Band gap screening of crystals that contain magnesium against a target value

This section searches 10 crystals that contain magnesium for one with a band gap of 0.791 eV within 0.100 eV. Each candidate's band gap is calculated in turn with r2SCAN+rVV10, using VASP. Each structure had already been relaxed with r2SCAN, and these calculations were performed on the resulting geometries.

Each candidate's mean atomic mass is known beforehand and is given in the table below.

```
candidate,mean atomic mass (u)
MgZn4S5 (R3m),44.61
MgSiAsP (I2_12_12_1),39.57
LiMgPdSn (F-43m),64.09
MgSiAs2 (I-42d),50.56
Y3Mg3AgAu2 (Amm2),93.49
MgMnO2 (C2/m),27.81
Mg3Sb2P4 (P-43m),48.93
MgMn6Ge5Sn (P-6m2),64.29
MgCN2 (R-3m),16.08
Mg2Ni (P6_222),35.77
```

For crystals that contain magnesium, previous results indicate that the band gap is mostly smaller where the mean atomic mass is higher, and the search makes use of this.

Starting with MgCN2 gives a band gap of 4.225 eV. This is too high, so a crystal with a higher mean atomic mass comes next: MgMn6Ge5Sn, whose mean atomic mass is 64.29 u. It gives 0.000 eV. A straight line through the two most recent results gives an estimated mean atomic mass of 55.26 u for the target. MgSiAs2, whose mean atomic mass of 50.56 u is the nearest available, gives 1.474 eV. Drawing a straight line through the two latest results gives a mean atomic mass of about 56.92 u. LiMgPdSn, with 64.09 u, is the nearest of those remaining and gives 0.000 eV. No crystal meeting the requirement was identified. The results gathered so far, together with the selection rule, indicate a mean atomic mass in the range 50.56 u to 64.09 u. There is no untried candidate in that range. Of the crystals examined, MgSiAs2 came nearest, at 1.474 eV.